Searching among crystals that contain mercury for a given formation energy

The task is to find, among 13 crystals that contain mercury, a crystal whose formation energy is −0.341 eV/atom to within 0.020 eV/atom. Each candidate is calculated in turn with r2SCAN, using the unnamed plane-wave code. From earlier calculations we know the mean nearest-neighbour distance of each candidate, and these values are collected in the table that follows.

```
candidate           mean nearest-neighbour distance (Å)
ZnHgS2 (P3m1)                                    2.3973
ZnHgAsBr (R3m)                                   2.5460
HgPbSeS (P4/mmm)                                 2.8595
Zn3Hg3Se2S4 (P3m1)                               2.4356
Hg6Te3SeS2 (P31m)                                2.6555
Hg4SeS3 (Cm)                                     2.5733
Hg4Se3S (P3m1)                                   2.6349
Cd2Hg2TeS3 (P3m1)                                2.5865
Al3Hg (P-6m2)                                    2.8464
Zn5Hg2Te6Se (Imm2)                               2.6227
CdHg2Te2Se (P3m1)                                2.7602
Hg2PBr (R-3m)                                    2.8047
Zn2Hg2SeS3 (P3m1)                                2.4194
```

For crystals that contain mercury, earlier results suggest that a larger mean nearest-neighbour distance mostly goes with a higher formation energy. This trend helps us decide which candidate to try next. We start with ZnHgS2, whose formation energy comes out as −0.573 eV/atom. Too low. A crystal with a larger mean nearest-neighbour distance should bring us closer, so we try Cd2Hg2TeS3 with 2.5865 Å, which gives −0.439 eV/atom. A straight line through the last two results puts the target at a mean nearest-neighbour distance of about 2.7249 Å. Nearest remaining: CdHg2Te2Se (2.7602 Å), which gives −0.353 eV/atom. This matches the target of −0.341 eV/atom, so the search stops after three runs.